The aim is to determine at which pressure the density of Ta3Nb5N8 (Pm) reaches 11.175 g/cm³, within 0.030 g/cm³. This is addressed with calculations at the PBEsol level in the unnamed code. Calculations are available only at 0, 4, 8 and 16 GPa.

The search begins at 0 GPa, where the result is 11.127 g/cm³. So far the result is too low. It is known that pressure raises the density. The search therefore moves to 4 GPa, and the result there is 11.252 g/cm³. The target of 11.175 g/cm³ lies between the results for 0 GPa and 4 GPa, which are neighbouring settings, but neither result is within the tolerance. The closer of the two is 0 GPa, with 11.127 g/cm³. Linear interpolation between the two results reaches the target at about 1.5 GPa.